Using GPAW with PBEsol, I searched for the thickness of a film with (11-20) faces at which the minimum direct gap of MgZnO2 (P3m1) comes to 2.075 eV, within 0.010 eV. For this check, the available settings are 4.9, 6.5, 8.2 and 9.8 Å, so the answer has to come from one of those.

Starting point 6.5 Å, result 2.233 eV.

The value is above the target, but one run says nothing about the slope. A second run at 9.8 Å gives 2.074 eV.

That meets the target of 2.075 eV within the tolerance. The search is finished.